## Screening crystals of space group Fmm2 for a desired volume per atom

Among 11 crystals of space group Fmm2, one with a volume per atom of 15.82 Å³ within 0.50 Å³ is sought. Candidates are calculated one after the other with LDA using VASP.

The mean atomic mass of each candidate is already known and is listed in the following table.

| candidate | mean atomic mass (u) |
|---|---|
| SiC3 | 16.0 |
| Li6Zn2Ir6GeSn | 94.8 |
| NbWMo | 124.2 |
| Li6Zn2Pt6GeSn | 95.9 |
| MnCo2Ni2W3 | 105.2 |
| Zn2GeSe2S2 | 60.8 |
| Fe3NiB2 | 41.3 |
| Li6Zn2Pd6GeSn | 62.6 |
| GaInAg2Te4 | 113.8 |
| Si3C | 24.1 |
| MnFe2CoB2 | 41.2 |

In selecting candidates, use is made of the observation, based on earlier results for crystals of space group Fmm2, that a higher mean atomic mass is mostly associated with a larger volume per atom.

The first candidate is Li6Zn2Ir6GeSn, with a volume per atom of 13.33 Å³.

This value is too low, so a crystal with a higher mean atomic mass is considered next: MnCo2Ni2W3, whose mean atomic mass is 105.2 u. It gives 11.95 Å³.

This departs from the rule of thumb: the result for MnCo2Ni2W3 lies further from the target, so factors other than the mean atomic mass must also play a part. Since the result falls short of the target, the next candidate is chosen with a higher mean atomic mass. This is NbWMo, with a mean atomic mass of 124.2 u, and its calculation yields 15.83 Å³.

As this value is within the tolerance of the target, the search is concluded, and this crystal is the one sought.